The biaxial strain in the (001) plane at which the in-plane stress of LaPb3 (Cu3Au type) reaches -0.6 GPa within 0.1 GPa is sought. It is determined by PBEsol calculations with GPAW. Results can be obtained at -2, -1, +1 and +2 % and at no intermediate or additional settings.

At +2 %, a value of 1.1 GPa is obtained. It is known that more stretching needs more tensile stress. With the current value too high, +1 % was therefore chosen next, and 0.6 GPa was obtained. From a straight line through the last two results, the target is expected at about -1.4 %. The run at -1 %, the nearest possible, gives -0.6 GPa. This result lies within the tolerance of the target value, so no further runs were made.